**Dependence of the mean nearest-neighbour distance of SnS2 (single layer) on biaxial strain in its plane**

For SnS2 (single layer), the biaxial strain in its plane is sought that gives a mean nearest-neighbour distance of 2.626 Å, with a tolerance of 0.002 Å. All runs use PET-OMat-S in UPET 0.3.1. Only the settings 0, +1, +2 and +3 % are available for the calculations.

Run 1, at 0 %, gives 2.596 Å. The current result is too low. It is known that stretching a crystal usually moves its atoms apart, so the search moves to +2 %, where the value is 2.617 Å. The last two runs, joined by a straight line, place the target at about +2.9 %. At +3 %, the nearest setting available, the result is 2.627 Å. The value is within the tolerance, which ends the search after three runs.